Selecting from crystals of two elements by density

This record asks which of 11 crystals of two elements has a density of 3.6 g/cm³, to within 0.1 g/cm³. The density is calculated for one candidate at a time with GFN1-xTB in tblite 0.8.0.

Each candidate's mean atomic mass, known in advance, is as follows.

```
candidate    structure  mean atomic mass (u)
Si7Sn            I-42m                 39.41
Si3N4            I-43d                 20.04
SiGe              Pnma                 50.36
Ga2O3              R-3                 37.49
SiC3             P-6m2                 16.03
Ge7Pb            I-42m                 89.45
TaW6            I4/mmm                183.43
Si9Sn            I-4m2                 37.15
BiTe       zinc blende                168.29
Si3Sn             Fmm2                 50.74
Ge3C               R3m                 57.48
```

Earlier results for crystals of two elements show that those with a higher mean atomic mass mostly have a higher density, and this guided the choice of candidates.

1. Si7Sn is calculated first and gives 2.9 g/cm³.
2. With the result too low, the next choice is SiGe, which has a higher mean atomic mass (50.36 u). The calculation gives 3.6 g/cm³.

This crystal is therefore the one sought, and the search ends here.